Finding the biaxial strain in the (11-20) plane that gives V5CN4 (R-3m) a chosen strain normal to the plane

At what biaxial strain in the (11-20) plane does the strain normal to the plane of V5CN4 (R-3m) come to -0.7 %, within 0.2 %? I answered this with r2SCAN calculations in the unnamed code. It should be said that runs could only be carried out at -2, -1, +1 and +2 %, and no intermediate settings were considered.

Starting at +2 % gives a value of -1.3 %. It is known that a crystal that is stretched in a plane usually gets thinner across it. As the result up to this point was too low, this pointed towards -1 %, which gave 0.7 %.

The last two runs, joined by a straight line, point to about +1.1 %. At +1 %, the closest setting to that, the value is -0.7 %. This is within the tolerance, so the search ended here.

The table below lists all of the runs described above, in the order in which they were carried out.

```
strain (%)  normal strain (%)
2                        -1.3
-1                        0.7
1                        -0.7
```